**Finding the biaxial strain in the (001) plane that gives LaAl2BiO6 (P4_2/mcm) the wanted effective hole mass**

The question is at which biaxial strain in the (001) plane the effective hole mass of LaAl2BiO6 (P4_2/mcm) reaches 0.75 mₑ, within 0.02 mₑ. We answer it with r2SCAN+D3(BJ) calculations in VASP 6.6.1. Runs exist for -3, -2, -1 and 0 %. Those are the only settings we can pick from.

Our first setting is -2 %, and it gives 0.62 mₑ. We're below the target, and from one run we can't see which way to go. The next run, at 0 %, gives 1.02 mₑ. Using a straight line through the two latest runs, we'd expect the target at about -1.4 %. We run the nearest setting, -1 %, and get 0.74 mₑ. That meets the target of 0.75 mₑ within the tolerance. The search took three runs in total.